We look among 10 crystals of space group R-3m that contain nitrogen for one with a transverse speed of sound of 6.1 km/s, within 0.2 km/s. The transverse speed of sound is calculated for one candidate at a time, with PBEsol in the unnamed plane-wave code. The table lists the mean atomic mass of each candidate, which is already known.

| candidate | mean atomic mass (u) |
|---|---|
| InCd2N | 88.4 |
| Zr3Ge3N8 | 43.1 |
| Nb2AlN | 56.7 |
| YSc2Al2N5 | 30.3 |
| Al4InN5 | 29.3 |
| YSc4N5 | 33.9 |
| Sc4InN5 | 36.5 |
| Al4GaN5 | 24.8 |
| LuZrN2 | 73.6 |
| Sc4AlN5 | 27.7 |

Among crystals of space group R-3m that contain nitrogen, those with a higher mean atomic mass mostly have a lower transverse speed of sound, according to earlier results. The search uses this trend.

The first candidate is Sc4InN5. Its transverse speed of sound comes out at 5.1 km/s.

Since this is too low, a crystal with a lower mean atomic mass is taken next: Al4GaN5, with a mean atomic mass of 24.8 u, which gives 6.5 km/s.

By a straight line through the last two points, the target lies near a mean atomic mass of 28.1 u. We take Sc4AlN5, with 27.7 u, and obtain 6.0 km/s.

This is the crystal sought. In total, three runs were made.